Selecting from crystals of four elements by degree of spin polarisation near the Fermi level

This search covers 13 crystals of four elements. We seek a degree of spin polarisation near the Fermi level of 54.6 % within 2.0 %. Each candidate is calculated in turn with r2SCAN in VASP 6.6.1. For each candidate, the mean nearest-neighbour distance is known from earlier calculations. The values are as follows.

```
candidate   structure  mean nearest-neighbour distance (Å)
CoNiPdPt         P2/m                               2.6014
La2CrNiO6       Fm-3m                               2.0749
LaTiAl2O6      P4/mmm                               1.9747
Mn2Zn4FePt       Pmmm                               2.6570
Al4CoPtIr2       Cmmm                               2.5431
MnCoPdPt         Pmm2                               2.6676
MnNiRhGe        F-43m                               2.5700
HfRuPb2O6      P4/mmm                               2.1643
Sr2TaFeO6      P4/mmm                               2.1084
AlCoAgRu        F-43m                               2.6320
Mn4AlInB4        Cmmm                               2.0632
AlRuBi2O6         R-3                               2.0248
InCoAgAu        F-43m                               2.8067
```

For crystals of four elements, mean nearest-neighbour distance and degree of spin polarisation near the Fermi level mostly move in opposite directions in earlier results. A larger mean nearest-neighbour distance therefore suggests a lower degree of spin polarisation near the Fermi level.

1. The first candidate is La2CrNiO6. Its degree of spin polarisation near the Fermi level comes out at 100.0 %.
2. Since the value is too high, we try CoNiPdPt. Its mean nearest-neighbour distance of 2.6014 Å is larger. The result is 62.5 %.
3. A straight line through the last two results puts the target at a mean nearest-neighbour distance of about 2.7123 Å. Of the remaining candidates, MnCoPdPt comes nearest, at 2.6676 Å. It gives 55.9 %.

This is the crystal sought. In total, three runs were made.